At what biaxial strain in the (10-10) plane is the mean nearest-neighbour distance of Ru (hcp) equal to 2.635 Å, within 0.002 Å? We answer with PBEsol runs in VASP. The available settings are limited to -1.5, -0.75, 0, +0.75 and +1.5 %.

At 0 %, the first run gives 2.630 Å.

Because stretching a crystal usually moves its atoms apart, a result that is too low calls for +0.75 % next. It gives 2.641 Å.

No setting meets the tolerance. The target 2.635 Å lies between the results for the neighbours 0 % and +0.75 %, but neither is close enough. The nearer is 0 %, with 2.630 Å, and a straight line between the two reaches 2.635 Å at about +0.34 %.